**Screening crystals that contain germanium by minimum direct gap**

Goal of this workflow: among 14 crystals that contain germanium, find one whose minimum direct gap is within 0.100 eV of 3.261 eV. The candidates are calculated one at a time in the unnamed code at the HSE06 level. Structure relaxation was done in an earlier step, using PBE.

For every candidate the mean atomic mass is known in advance, as shown here.

```
candidate,structure,mean atomic mass (u)
Ru4SiGe3,R3,81
TiGeO4,Cmmm,31
Si3Ge,C2/m,39
SiGe,Amm2,50
Si4Ge5Sn,I-4m2,59
Si3Ge3N8,Imm2,30
Zr2GeO6,Immm,39
HfGeO4,I4_1md,53
Si6GeSn,P-42m,45
Ge4Te2SeS,P2/m,82
GeSnC6,P-42m,33
TiGe3O8,Immm,33
Ge3N4,Fd-3m,39
SiGe2Pb3C6,P31m,72
```

The search draws on a trend seen in earlier results for crystals that contain germanium: a higher mean atomic mass mostly comes with a smaller minimum direct gap.

The first candidate is Si3Ge, and its minimum direct gap comes out at 1.010 eV.

Since we fell short, the next choice is Si3Ge3N8, with a lower mean atomic mass of 30 u. Its result is 3.334 eV.

Since the value is within the tolerance, this is the crystal the search was meant to find.